Calculations with LAK in VASP are used to find, among 10 crystals of four elements, a crystal whose effective hole mass equals 0.364 mₑ to within 0.090 mₑ. Only one candidate is calculated at a time.

The following table lists the band gap of the candidates as determined in earlier calculations.

| candidate | structure | band gap (eV) |
|---|---|---|
| La2LuAlO6 | C2/m | 4.343 |
| HfTi2Pb3O9 | P4mm | 2.214 |
| InAgSeS | I2_12_12_1 | 0.947 |
| AlInB2O6 | R-3 | 4.906 |
| CsCdBrCl2 | P4/mmm | 2.344 |
| Cd4SiSnO8 | P2/m | 1.230 |
| AlGaIn4N6 | P3 | 1.000 |
| SrTiBi2O6 | R32 | 0.995 |
| TiSnPb2O6 | Imm2 | 3.127 |
| Hf2SiGeO8 | C2/m | 2.423 |

Among crystals of four elements, earlier results indicate that the effective hole mass is mostly larger where the band gap is larger. This trend was used in selecting candidates.

1. A first calculation is performed for HfTi2Pb3O9 and yields an effective hole mass of 0.584 mₑ.
2. With the result above the target, Cd4SiSnO8 is selected next for its smaller band gap of 1.230 eV. This yields 5.875 mₑ.
3. For Cd4SiSnO8, the deviation from the target increased rather than decreased, indicating that the band gap does not fully account for the result. The search proceeds nonetheless. Since the value is too high, the search moves to a smaller band gap. For InAgSeS, with 0.947 eV, 0.408 mₑ is obtained.

For InAgSeS, the calculated 0.408 mₑ meets the target of 0.364 mₑ, so no further candidates are calculated.